We search among 14 crystals that contain caesium for one with a volume per atom of 29.84 Å³. A difference of 1.00 Å³ is allowed. Each candidate is calculated in turn with PBEsol in VASP.

The table gives the known mean atomic mass of each candidate.

<table>
<tr><th>candidate</th><th>structure</th><th>mean atomic mass (u)</th></tr>
<tr><td>Cs2PdBr6</td><td>Fm-3m</td><td>94.63</td></tr>
<tr><td>CsRbNaScF6</td><td>F-43m</td><td>40.03</td></tr>
<tr><td>CsRbNaScF6</td><td>P4_2/mmc</td><td>40.03</td></tr>
<tr><td>Cs3TaNb2O9</td><td>Cmmm</td><td>60.63</td></tr>
<tr><td>Cs2Pb2Br5Cl</td><td>Fmm2</td><td>111.52</td></tr>
<tr><td>CsRbAl2As2O7</td><td>Imm2</td><td>41.09</td></tr>
<tr><td>Cs3HoBr6</td><td>Fm-3m</td><td>104.31</td></tr>
<tr><td>Cs3Sb</td><td>Fm-3m</td><td>130.12</td></tr>
<tr><td>CsPbBrCl2</td><td>Pmn2_1</td><td>98.18</td></tr>
<tr><td>Cs3RbLi2In2I12</td><td>R3m</td><td>112.53</td></tr>
<tr><td>CsRbLa2Si8</td><td>C2</td><td>60.07</td></tr>
<tr><td>Cs2AuAsBr6</td><td>Fm-3m</td><td>101.71</td></tr>
<tr><td>CsLaCl4</td><td>R-3m</td><td>68.94</td></tr>
<tr><td>Cs2LiLaCl6</td><td>Fm-3m</td><td>62.44</td></tr>
</table>

The mean atomic mass helps us here. In earlier results for crystals that contain caesium, crystals with a higher mean atomic mass mostly also had a larger volume per atom.

The first candidate is Cs3TaNb2O9. Its volume per atom comes out as 13.77 Å³. Too low. We need a higher mean atomic mass, so we take Cs3HoBr6 (104.31 u). It gives 44.83 Å³. This is too high. So we pick a crystal with a lower mean atomic mass: Cs2LiLaCl6, with 62.44 u. It gives 29.64 Å³. With this crystal the search is complete.